Biaxial strain in the (0001) plane and the strain normal to the plane of SnPb4Se3S2 (R-3m)

The aim was to find the biaxial strain in the (0001) plane at which the strain normal to the plane of SnPb4Se3S2 (R-3m) reached −3.27 %, within 0.30 %. Each run was a CHGNet 0.3.0 calculation in the chgnet package. Only -2, -1, +1 and +2 % were available as settings for the runs.

At −1 %, the first result was 1.69 %. The value so far was too high. Since a crystal that is stretched in a plane usually gets thinner across it, the next run used +1 %, which gave −1.61 %. From the last two runs, a linear estimate placed the target near +2.0 %. The closest setting that could be used was +2 %, where the value was −3.34 %. This met the target within the tolerance. In all, three runs were made.